Using MACE-MPA-0 in MACE 0.3.16, I search for the biaxial strain in the (0001) plane at which the mean nearest-neighbour distance of PdRuSi (P-62m) equals 2.477 Å, within 0.002 Å. I can only run the calculation at the following settings: -1, 0, +1 and +2 %.

The first run, at 0 %, gives 2.445 Å.

My result is too low at this point. Since stretching a crystal usually moves its atoms apart, the next setting should be +2 %. It gives 2.477 Å.

With this I have reached 2.477 Å within the tolerance, after two runs in all.